### Which of the crystals of space group P3m1 has the wanted minimum direct gap

Which of 11 crystals of space group P3m1 has a minimum direct gap of 1.014 eV, to within 0.090 eV? I answer it with PW91 in GPAW, one candidate after another. For the structures, I rely on relaxations done with PBE before the present calculations.

Here is the known mean atomic mass of every candidate.

| candidate | mean atomic mass (u) |
|---|---|
| Zn3SeS2 | 57 |
| Al6As5P | 47 |
| AlGa5In2N8 | 45 |
| Pb8Te3Se4S | 149 |
| Si5SnC6 | 28 |
| ZnCdSeS | 72 |
| Mg2SeS | 40 |
| Zn3Cd2Hg3S8 | 80 |
| HgPbS2 | 118 |
| Zn3Be2Hg3S8 | 67 |
| YAlGa4N6 | 40 |

Earlier results for crystals of space group P3m1 show that those with a higher mean atomic mass mostly have a smaller minimum direct gap, and I use that to guide the choice.

YAlGa4N6 goes first, at 1.855 eV. The value is too high. Next is ZnCdSeS, with a higher mean atomic mass of 72 u, and it gives 1.058 eV. It falls within the tolerance, so this crystal is the one, found after two runs.